# The pressure required for a chosen lattice parameter c in MoTeS (R3m)

The problem is to find the pressure at which the lattice parameter c of MoTeS (R3m) reaches 19.3482 Å, within 0.0500 Å. Calculations with PBE+D2 in Quantum ESPRESSO 7.5 are used to answer it. The search is restricted to the settings at which runs can be performed, namely 0, 1, 2 and 4 GPa.

The first run, at 0 GPa, gives 19.4857 Å. Because pressure usually shortens the lattice parameters, a result that is too high tells us on which side of the current setting to look. The next run uses 1 GPa and yields 19.2573 Å. Between the neighbouring settings 0 GPa and 1 GPa the result passes through the target value 19.3482 Å, but neither setting brings it within the tolerance. The best available choice is 1 GPa, which gives 19.2573 Å. A linear estimate between the two results places the target near 0.6 GPa.